For NaZnSb (P4/nmm), we look for the pressure that gives a mean nearest-neighbour distance of 2.855 Å, to within 0.004 Å. Each run is a PET-MAD-S 1.6 calculation in UPET 0.3.1. We can carry out runs at 0, 1, 2 and 3 GPa and at no other settings.

We begin at 3 GPa and obtain 2.836 Å.

So far the value is too low. Physics gives a clear hint here: pressure usually brings the atoms closer together. Following that hint, we move to 2 GPa and obtain 2.856 Å. This meets the tolerance, and no further runs are needed.